# A worked example: screening crystals of space group R-3m that contain arsenic by volume per atom

Which of these 13 crystals of space group R-3m that contain arsenic has a volume per atom of 37.422 Å³, to within 1.000 Å³? To find out, we calculate the volume per atom for one candidate at a time, using PBE in the unnamed code. The table below lists the mean atomic mass of each candidate, which is already known:

```
candidate	mean atomic mass (u)
Be2As	31.0
Be3As2	35.4
Y2As	84.2
AsSe2	77.6
In3As	104.8
GaAs2	73.2
Sc4As3	57.8
As3P2	57.3
Sn3As	107.8
CsAs3	89.4
In3B2As	73.5
BAs	42.9
Ga2As3	72.8
```

Earlier calculations on crystals of space group R-3m that contain arsenic show a trend that guides our choice: crystals of this kind with a higher mean atomic mass mostly have a larger volume per atom.

We begin the search with GaAs2. The result is 20.998 Å³.

Too low, so next comes In3As with a higher mean atomic mass of 104.8 u, giving 37.821 Å³.

This lies close enough to 37.422 Å³, so the search ends with this crystal after two runs.